Finding the right biaxial strain in the (001) plane for the maximum atomic spin moment of Mn3ZnN (Pm-3m)

For Mn3ZnN (Pm-3m), we want a maximum atomic spin moment of 1.425 μB (within 0.006 μB) and ask which biaxial strain in the (001) plane gives it. Calculations with PBE in VASP 6.6.1 were used to find out. For the crystal structures we relied on a previous relaxation done with PBEsol. The runs were limited to -3, -2, -1 and 0 %, so no other settings were available to us.

We started at 0 % and got 1.313 μB. The value from the first run, at the extreme setting, was too low. With only one direction left to go, we moved on to −1 %. This run gave 1.348 μB. A linear estimate based on the last two runs gives about −3.2 %. We ran −3 %, as close to that as possible, and obtained 1.429 μB. This meets the target of 1.425 μB within the tolerance, which ends the search.